Using r2SCAN in VASP, candidates from 10 crystals of space group C2/m are calculated one after the other until one has a Debye temperature within 10.00 K of 378.16 K.

Candidates and their known mean atomic mass:

```
candidate  mean atomic mass (u)
GeO2                       34.9
MgVSe2                     58.3
Sc3GaN4                    32.6
Y2Si2O7                    31.5
Nb2O5                      38.0
SiGe2                      57.8
AlNi                       42.8
Sc2C3N6                    19.1
Cs8TeSeS2                 111.2
Al3Cu                      36.1
```

Previous data on crystals of space group C2/m link a higher mean atomic mass to a lower Debye temperature in most cases, and that steers which candidate comes next.

A first calculation on SiGe2 returns 435.19 K. Above target, so the next pick is MgVSe2, whose mean atomic mass, 58.3 u, is higher. Result: 378.76 K. Found it. This crystal meets the tolerance after two runs.